Search among 10 crystals of space group I-4m2 for a minimum direct gap of 2.418 eV (tolerance 0.060 eV). Each candidate run separately, WC in FLEUR. Crystal structures were relaxed with PBE before these calculations. Listed below: candidates and mean atomic mass (known beforehand).

| candidate | mean atomic mass (u) |
|---|---|
| Ga2TlP3 | 72.79 |
| YSc2InN4 | 43.71 |
| Al2TlP3 | 58.54 |
| ZnCd2S3 | 64.40 |
| Al3AsP2 | 36.30 |
| Ga3AsP2 | 57.67 |
| ZnCd2Se3 | 87.85 |
| ZnCd2Te3 | 112.17 |
| Cd3Te2S | 104.08 |
| ZrTiO4 | 33.85 |

Previous results for crystals of space group I-4m2: higher mean atomic mass, mostly smaller minimum direct gap. Used to order the candidates.

First candidate: ZnCd2Te3. Minimum direct gap: 0.532 eV. Below target, so lower mean atomic mass next: Al3AsP2, mean atomic mass 36.30 u, gives 1.772 eV. To bring the result up, ZrTiO4 is calculated next, with a lower mean atomic mass of 33.85 u. It gives 2.459 eV. This crystal fits. No further candidates checked.